The question is at which pressure the lattice parameter c of CaFe2S4 (I4_1/amd) reaches 11.532 Å, within 0.020 Å. I approached it with PET-OMat-S calculations in UPET. No settings other than 0, 3, 6 and 9 GPa can be used for the runs.

At 9 GPa, the calculation gives 11.657 Å.
With the first run at the end of the available range giving a value that is too high, all remaining settings lie on one side of it. Of these, 3 GPa is tried next and gives 11.532 Å.
This meets the target within the tolerance. The search is complete after two runs.